Finding the strain along [100] under uniaxial stress that gives WSi2 (I4/mmm) its target density

We want the strain along [100] under uniaxial stress at which the density of WSi2 (I4/mmm) comes to 10.003 g/cm³, give or take 0.010 g/cm³. Calculations with LAK in VASP 6.6.1 should tell us. We can run the calculations at -3, -2, -1 and 0 % and at no other settings.

We start at 0 % and get 9.846 g/cm³. So far the result is too low. We know that stretching a crystal usually lowers its density, so that points to -2 % as the next setting. It gives 9.970 g/cm³. A straight line through the last two runs reaches the target at about -2.5 %. The nearest available setting is -3 %, which gives 10.033 g/cm³. No setting hits the target. The target of 10.003 g/cm³ falls between the results for -3 % and -2 %, but neither lands within the tolerance. The closest is -3 %, at 10.033 g/cm³. A straight line between the two puts the target at roughly -2.5 %.